This search aimed to find, among 10 films with (110) faces, one whose ionisation energy came within 0.20 eV of 6.87 eV. Each candidate was calculated in turn with PBEsol using the unnamed code. For each candidate, the band gap from earlier calculations is collected in the table below.

```
candidate	crystal structure	film	band gap (eV)
CuBSe2(110)	I-42d	3.7 Å	1.9
HgTe(110)	–	12 Å, Te at the surface	0.4
YPO4(110)	I4_1/amd	7.3 Å	4.7
Sn3Se3S2O(110)	–	8 Å, O at the surface	0.6
ScN(110)	zinc blende	8.6 Å	1.5
NaPN2(110)	I-42d	8.8 Å	2.9
YSc3InN5(110)	I4mm	6.9 Å	0.9
LaNiBi(110)	half-Heusler	4.7 Å	0.6
Mg2V2O7(110)	C2/m	15.1 Å	2.6
LaTaO4(110)	Cmc2_1	7.6 Å	3.9
```

In selecting candidates, I relied on the trend found earlier for films with (110) faces: those with a larger band gap mostly showed a higher ionisation energy.

The calculation for LaNiBi(110), the first candidate, gave 3.29 eV. This was too low, so a crystal with a larger band gap was tried next: LaTaO4(110), with a band gap of 3.9 eV. It gave 5.82 eV. The value fell short of the target, and YPO4(110), whose band gap of 4.7 eV was larger, was calculated next. It gave 7.37 eV. The search ended without a match. Based on the results and the rule that guided the search, the wanted crystal should have had a band gap between 3.9 eV and 4.7 eV, but none of the untried candidates fell in that range. The closest result was that of YPO4(110), at 7.37 eV.